Density of TiNbCu4 (F-43m) versus biaxial strain in the (001) plane: search for a target value

Runs with LDA in GPAW 26.7.0 determine at which biaxial strain in the (001) plane the density of TiNbCu4 (F-43m) comes to 8.383 g/cm³, within 0.010 g/cm³. The available settings are limited to 0, +1, +2 and +3 %.

The run at +3 % comes first and gives 8.316 g/cm³. As the value is too low and stretching a crystal usually lowers its density, the next run uses +2 %. The result is 8.390 g/cm³. The result meets the target of 8.383 g/cm³ within tolerance, so the search stops here, after two runs.